Problem: determine the pressure that gives CuRh2Se4 (spinel) a density of 8.38 g/cm³ ± 0.05 g/cm³. Method: PET-OMAD-S, as run in UPET 0.3.1. The setting can take only the values 0, 5, 10, 15 and 20 GPa, and each run uses one of these.

At 0 GPa, the starting point, the result is 7.30 g/cm³. So far the value is too low. It is known that pressure raises the density. The search therefore moves to 5 GPa, with the result 7.64 g/cm³. The last two results, joined by a straight line, meet the target at about 15.9 GPa. At 15 GPa, the available setting closest to this, the result is 8.17 g/cm³. A straight line through the last two runs reaches the target at about 19.0 GPa. The nearest available setting is 20 GPa, which gives 8.38 g/cm³. The target is reached within the tolerance after four runs, and the search ends here.